**ZnSe (wurtzite): adjusting share of Se replaced by As to reach a required maximum gap near the Fermi level**

At which share of Se replaced by As does the maximum gap near the Fermi level of ZnSe (wurtzite) reach 1.6 eV, within 0.1 eV? This is answered by calculations with AM05 in SIESTA 5.4.2. Before these calculations, the structures had been relaxed with a different method, PBEsol. Calculations are available only at the following settings: 0, 5.56, 12.5 and 25 %.

The search starts at 12.5 %. The result there is 1.3 eV. The value is below the target. Since a single point gives no direction, a second run follows at 0 %. It gives 1.6 eV. This is within the tolerance, so the search ends.